Log: screening crystals of space group Cm by effective electron mass

Question for this entry: which of the 11 crystals of space group Cm reaches an effective electron mass of 0.209 mₑ (within 0.020 mₑ)? Each candidate gets its own PBE calculation in VASP. Geometries: relaxed earlier with PBEsol, then kept fixed for these calculations. I collected the minimum direct gap of the candidates from earlier calculations:

| candidate | minimum direct gap (eV) |
|---|---|
| Mg2CdHgTe4 | 1.0 |
| ZnCd3HgTe5 | 0.5 |
| Si5SnC6 | 1.2 |
| AlGaIn2Se6 | 0.7 |
| Zn3Cd3SeS5 | 1.4 |
| Y2ScInN4 | 1.4 |
| Sc3AlGaN5 | 1.4 |
| Zn2CdHgTe4 | 0.5 |
| TiSiN2O | 2.1 |
| Sc2In2BN5 | 0.8 |
| TaAl2SbO8 | 3.1 |

Earlier results for crystals of space group Cm show that those with a larger minimum direct gap mostly have a larger effective electron mass. I use this to choose the next candidate.

1. Starting with ZnCd3HgTe5, I get an effective electron mass of 0.045 mₑ.
2. That falls short, so I went to a larger minimum direct gap with Sc2In2BN5 (0.8 eV): 0.252 mₑ.
3. The linear estimate from the last two results is a minimum direct gap of about 0.7 eV. The closest remaining candidate is AlGaIn2Se6, at 0.7 eV, which gives 0.140 mₑ.

The search turns up nothing further. What I have so far, together with the rule behind the search, places the wanted minimum direct gap between 0.7 eV and 0.8 eV. I have no untried candidate in that range. My closest result remains 0.252 mₑ, for Sc2In2BN5.